Screening crystals of the Cu3Au type that contain nickel for a target Sommerfeld coefficient

This entry records a search among 11 crystals of the Cu3Au type that contain nickel for one with a Sommerfeld coefficient of 4.51 mJ/(K²·mol of atoms), within 1.00 mJ/(K²·mol of atoms). Candidates are calculated one after another with PBEsol+DMFT, using w2dynamics. The geometries come from an earlier relaxation with r2SCAN. The calculations assume a paramagnet at 600 K.

The candidates and their quasiparticle mass enhancement, taken from earlier calculations, are shown below.

```
candidate  mass enhancement
Ni3Sn                  1.60
NiPt3                  1.74
GaNi3                  1.72
Ni3Si                  1.48
AlNi3                  1.66
Ni3Ru                  1.64
Ni3Pt                  2.02
Ni3Pd                  2.74
TiNi3                  1.19
CoNi3                  3.21
Ni3Pb                  1.74
```

The choice is guided by earlier results for crystals of the Cu3Au type that contain nickel: in these, the Sommerfeld coefficient is mostly larger where the quasiparticle mass enhancement is larger.

First, CoNi3 is calculated: 28.51 mJ/(K²·mol of atoms). As the result is too high, the search moves to a smaller quasiparticle mass enhancement, choosing NiPt3 (1.74). This gives 6.48 mJ/(K²·mol of atoms). A linear estimate from the last two results points to a quasiparticle mass enhancement of roughly 1.61. The closest remaining candidate is Ni3Sn, at 1.60, which gives 2.28 mJ/(K²·mol of atoms). Drawing a straight line through the two latest results gives a quasiparticle mass enhancement of about 1.67. AlNi3, with 1.66, is the nearest of those remaining and gives 5.01 mJ/(K²·mol of atoms). With this result the crystal sought has been found, and the search ends.